# Finding the share of As replaced by Sb that gives As2O3 (P2_1/c) its wanted lattice parameter c

This search asks at which share of As replaced by Sb As2O3 (P2_1/c) reaches a lattice parameter c of 6.86 Å, within 0.01 Å. VASP with PBE+D3(BJ) supplies the values. Only the settings 0, 37.5, 75 and 100 % are available for a run, and the search stays within them.

We start at 0 % and obtain 6.74 Å. The search starts at the end of the available range, but the value there is too low. As a result, every remaining candidate lies on one side, and 75 % comes next. It yields 6.86 Å. This lies within the tolerance, so the search stops after two runs.